**Locating a required band gap among crystals of space group Pm**

Among 11 crystals of space group Pm, one is sought whose band gap lies within 0.05 eV of 0.52 eV. Each candidate is calculated in turn with r2SCAN+rVV10 in VASP. Before these calculations, all structures were relaxed with rev-vdW-DF2. Known mean atomic mass of the candidates:

| candidate | mean atomic mass (u) |
|---|---|
| Ge4Se3S | 69.94 |
| AlB5As6 | 44.21 |
| SnPb3Te2Se2 | 144.18 |
| Ge8Se7S | 72.87 |
| MgSnO2 | 43.75 |
| AlB5N6 | 13.76 |
| AlB5P6 | 22.24 |
| HfPtSe3S | 107.09 |
| AlB5Sb6 | 67.63 |
| GeSnSb4Te5S3 | 100.90 |
| Ge2Bi3SbTe8 | 136.77 |

Among crystals of space group Pm, earlier calculations indicate that a higher mean atomic mass usually goes with a smaller band gap, and the search is guided accordingly. The search starts with AlB5N6, which gives 2.51 eV. Since the value lies above the target, Ge2Bi3SbTe8 is chosen for its higher mean atomic mass of 136.77 u. Its result is 0.55 eV. The crystal sought has thus been found, and the search is complete.